Among 12 crystals of space group P-3m1 that contain chlorine, I searched for the one whose formation energy is -1.136 eV/atom, with a tolerance of 0.030 eV/atom. I calculated the formation energy for each candidate in turn using PET-OMAD-S in UPET. The table below lists the volume per atom of each candidate, taken from earlier calculations.

```
candidate,volume per atom (Å³)
Cs3SrPb2Cl9,35.67
Cs2BrCl,43.56
Cs2ScCuCl6,26.87
Cs2GaCuCl6,26.48
Sc3C2Cl,14.53
Cs2InCuCl6,27.60
KTlCl2,31.06
NaAgCl2,21.07
Cs2AlCuCl6,26.15
Li2AuCl3,17.72
Ag2AuCl3,20.20
Sc3Ge2Cl,20.25
```

Since earlier results for crystals of space group P-3m1 that contain chlorine show that a larger volume per atom mostly means a lower formation energy, I used the volume per atom to decide where to look next.

For Sc3Ge2Cl, the first candidate, I got a formation energy of -1.013 eV/atom.

Since the result was above the target, I moved to a larger volume per atom and tried NaAgCl2 (21.07 Å³), which gave -1.121 eV/atom.

I found that NaAgCl2 reaches -1.121 eV/atom, which meets the target, so the search ended here after two runs.